Setting biaxial strain in the (001) plane for a target density in GaIn3P4 (Amm2)

Which biaxial strain in the (001) plane gives GaIn3P4 (Amm2) a density of 4.586 g/cm³? The tolerance is 0.005 g/cm³. Runs with PBEsol in VASP 6.6.1 settle this. Runs are available only at the following settings: 0, +0.75, +1.5 and +2.25 %.

The search starts at 0 %. The value there is 4.650 g/cm³.

The result up to now is too high. The relevant fact is that stretching a crystal usually lowers its density. This points toward +1.5 %. At +1.5 % the value is 4.587 g/cm³. This value counts as a match for the target of 4.586 g/cm³. The search ends here.